The task is to find, among 10 sheets that contain oxygen, a crystal with an electron affinity of 2.784 eV, within 0.200 eV. Each candidate is calculated in turn with vdW-DF-C09 in SIESTA 5.4.2. Earlier calculations give the band gap of each candidate, listed below.

```
candidate          form  band gap (eV)
BrO3       single layer            0.8
SnO            2 layers            1.0
IO3        single layer            1.3
ZnMoO4     single layer            3.0
MgPb3O4        2 layers            2.4
YIO            2 layers            3.4
Na2SnH6O6      2 layers            3.6
MoSnO5     single layer            2.3
PbO            4 layers            1.3
CrClO      single layer            0.6
```

In earlier results for sheets that contain oxygen, band gap and electron affinity mostly move in opposite directions: a larger band gap tends to mean a smaller electron affinity.

1. The search begins with SnO, which gives 3.450 eV.
2. That is too high, so the next candidate should have a larger band gap: IO3, with 1.3 eV. It gives 6.807 eV.
3. Against expectation, IO3 ends up further from the target. The band gap is only part of the picture, and the search continues. Since the result is above the target, we pick a crystal with a larger band gap, namely Na2SnH6O6 (3.6 eV). It gives 2.231 eV.
4. Drawing a straight line through the two latest results suggests a band gap of about 3.3 eV. The closest remaining candidate is YIO (3.4 eV), which gives 2.894 eV.

The search stops at YIO, which gives 2.894 eV and so meets the target. It took four runs.